## Finding the pressure that gives Ni (bcc) a chosen density of states near the Fermi level

For Ni (bcc) we are looking for the pressure that gives a density of states near the Fermi level of 1.726 states/eV per atom, with a tolerance of 0.009 states/eV per atom. The calculations use WC in Quantum ESPRESSO 7.5. These calculations use structures that were relaxed with a different method, LDA. The list of possible settings is short: 0, 2.5, 5 and 10 GPa. Nothing outside that list can be run.

At 0 GPa, our first calculation comes out at 1.805 states/eV per atom. Starting at the edge of the available settings gave a value above what we want. Nothing lies past that edge, so the search can only continue inward, with 2.5 GPa. That run gives 1.779 states/eV per atom. The linear estimate from the last two runs is about 7.6 GPa. We take 10 GPa, the nearest setting we have, which gives 1.709 states/eV per atom. We know the answer lies somewhere between 2.5 GPa and 10 GPa. So we pick 5 GPa in that range and get 1.754 states/eV per atom. There is no setting left to try. Between 5 GPa and 10 GPa, which are neighbours, the result passes 1.726 states/eV per atom, but both runs fall outside the tolerance. We report 10 GPa as the closest, with 1.709 states/eV per atom, and note that a straight line between the two results gives about 8.1 GPa.